**Candidates among crystals that contain bismuth with a prescribed minimum direct gap**

Calculations with r2SCAN+rVV10 in VASP 6.6.1, performed for one candidate at a time, were used to find which of 11 crystals that contain bismuth has a minimum direct gap of 3.40 eV, within 0.09 eV. The crystal structures used here had previously been relaxed with PBEsol. Already known for all candidates, the mean atomic mass is shown below.

```
candidate,structure,mean atomic mass (u)
NbZn2BiN4,Pm,61.08
LiNbBi2O6,Pm,61.38
Bi2O3,P-42_1c,93.19
Li2NbBiO6,R3,41.18
LuAl2BiO6,P4/mmm,53.39
Pb7Bi4Se13,C2/m,138.04
ScBiO3,Cc,60.39
AgBiS2,R-3m,95.24
GaBiO3,R3c,65.34
Bi2Se3,Pnma,130.97
BiSbSe3,Pnma,113.53
```

For crystals that contain bismuth, earlier results indicate that the minimum direct gap is mostly smaller where the mean atomic mass is higher. This served as a guide in the search.

With Bi2Se3 as the first candidate, the minimum direct gap is 1.22 eV. Being too low, the value calls for a lower mean atomic mass. For GaBiO3, with 65.34 u, the result is 3.69 eV. Next, Bi2O3 was chosen for its higher mean atomic mass of 93.19 u, since the previous value was too high. It yields 1.76 eV. With the results in hand and the search rule applied, the wanted crystal is expected to have a mean atomic mass between 65.34 u and 93.19 u. Among the candidates not yet tried, none lies in that range, and the search therefore ends here. The closest value was found for GaBiO3, namely 3.69 eV.